Among 12 films that contain antimony, a crystal is sought whose electron affinity lies within 0.030 eV of 4.082 eV. The electron affinity is obtained candidate by candidate from PBE calculations in CP2K. The structures used here were relaxed beforehand with PBEsol. The candidates and their band gaps, as known from earlier calculations, are summarised below.

\begin{tabular}{lrrr}
\hline
candidate & crystal structure & film & band gap (eV) \\
\hline
Al3Ga2Sb5(100) & C2 & 19.4 Å & 0.56 \\
InSb(001) & Pa-3 & 4.0 Å & 1.37 \\
Na3Sb(0001) & P6\_3/mmc & 18.9 Å & 0.58 \\
AlIn2Sb2As(100) & Imm2 & 4.4 Å & 1.28 \\
ZnSb(010) & Pbca & 3.8 Å & 0.95 \\
GaInSb2(11-20) & P3m1 & 8.9 Å & 0.95 \\
Al4GaSb5(100) & Imm2 & 8.7 Å & 0.68 \\
In3SbAsP(11-20) & P3m1 & 6.5 Å & 0.42 \\
Ga5SbAs4(100) & Imm2 & 6.1 Å & 0.18 \\
In3SbP2(100) & I-4m2 & 8.6 Å & 0.74 \\
Si15Sb2N18(0001) & – & 7 Å, Sb at the surface & 1.55 \\
In3SbAs2(110) & – & 13 Å, Sb at the surface & 0.34 \\
\hline
\end{tabular}

The choice among the candidates draws on earlier results for films that contain antimony, in which those with a larger band gap mostly have a smaller electron affinity.

The first candidate is Si15Sb2N18(0001), whose electron affinity comes out as 3.752 eV. The last result is too low, so a crystal with a smaller band gap was taken next: AlIn2Sb2As(100), with a band gap of 1.28 eV. It gave 3.637 eV. The result for AlIn2Sb2As(100) moved away from the target, contrary to the rule of thumb, which indicates that band gap is not the only factor. The search continues. As the value is too low, the search moved to a smaller band gap, taking ZnSb(010) (0.95 eV). The outcome was 3.643 eV. Since the value falls short of the target, the next candidate was chosen with a smaller band gap. This is Na3Sb(0001), at 0.58 eV, and the result was 2.278 eV. The result for Na3Sb(0001) did not follow the rule of thumb and moved away from the target. The band gap is therefore not the sole determinant, and the search continues. Since the value falls short of the target, the next candidate was chosen with a smaller band gap. This is Ga5SbAs4(100), at 0.18 eV, and the result was 4.581 eV. The last two results, taken on a straight line, point to a band gap of approximately 0.27 eV. This is best matched among the remaining crystals by In3SbAs2(110), with 0.34 eV. The result was 4.093 eV. This identifies the crystal sought, and no further candidates need to be examined.